Reaching a chosen volume per atom in NaInSe2 (R-3m) by adjusting the pressure

At which pressure does NaInSe2 (R-3m) attain a volume per atom of 22.7 Å³, within 0.1 Å³? LDA calculations in SIESTA 5.4.2 address this. Within this study, simulations are restricted to 0, 1, 2 and 4 GPa.

At 0 GPa, the initial calculation yields 23.1 Å³. Physical reasoning sets the next step: pressure lowers the volume per atom. As the value is too high, the search continues at 1 GPa and obtains 22.7 Å³. Since this matches the target of 22.7 Å³ within the tolerance, no further runs are needed.